Goal: a strain normal to the plane of -1.947 % for Pb8TeSe7 (C2/m), within 0.200 %, by choosing the biaxial strain in the (100) plane. Method: r2SCAN, run in VASP. Runs are available only at -2, -1, +1 and +2 %.

At -1 %, the first run yields 1.034 %. So far the value is too high. We know that a crystal that is stretched in a plane usually gets thinner across it. The search therefore moves to +2 %. The result is -2.082 %. This meets the target within the tolerance. The search took two runs. Interpolation gives about +1.87 % as the setting for exactly -1.947 %.